### Finding a target volume per atom in crystals that contain sulfur

Goal: among 11 crystals that contain sulfur, find one whose volume per atom is 24.363 Å³ within 0.400 Å³. Calculations use PBEsol in Quantum ESPRESSO, one crystal at a time.

Known values of the mean atomic mass for the candidates:

| candidate | mean atomic mass (u) |
|---|---|
| Zn2TeS (R3m) | 72.6 |
| Cd2HgSe2S (Imm2) | 102.6 |
| Mg3Zn2CdS6 (P3m1) | 42.4 |
| Al2CdS2O2 (Imma) | 37.5 |
| Sr4Se3S (Pm-3m) | 77.4 |
| HgPbSeS (R3m) | 129.7 |
| Zn6Te3Se2S (P3m1) | 80.4 |
| Sc2SeS (R-3m) | 50.2 |
| ZnCd5S6 (R3) | 68.3 |
| Ga2SeS2 (Imm2) | 56.5 |
| CaS (rock salt) | 36.1 |

Among crystals that contain sulfur, mean atomic mass and volume per atom mostly rise together: a higher mean atomic mass tends to mean a larger volume per atom. This guides our choice. We start with Sc2SeS, which gives 18.322 Å³. Since the result is too low, the next candidate has a higher mean atomic mass: Cd2HgSe2S, at 102.6 u, giving 27.280 Å³. Fitting a straight line to the last two results points to about 85.5 u in mean atomic mass. Among those left, Zn6Te3Se2S is nearest with 80.4 u. Its result is 24.550 Å³. This crystal fits, and the search is done after three runs.